At which biaxial strain in the (0001) plane does the density of Zr3Ag4Ge2 (P-62m) come to 8.48 g/cm³, within 0.01 g/cm³? Calculations with PET-OMat-S in UPET 0.3.1 are used to answer this. No runs can be made at settings other than -3, -2, -1 and 0 %.

A first run at 0 % yields 8.32 g/cm³. So far the result is too low. It is known that stretching a crystal usually lowers its density. This points to -2 % as the next setting, and it gives 8.44 g/cm³. The last two runs define a straight line that meets the target at about -2.7 %. Running at the nearest available setting, -3 %, gives 8.48 g/cm³. This run is within the tolerance. No further settings are tried.

Runs described in this section are collected below in the order they were carried out.

```
strain (%)  density (g/cm³)
0                      8.32
-2                     8.44
-3                     8.48
```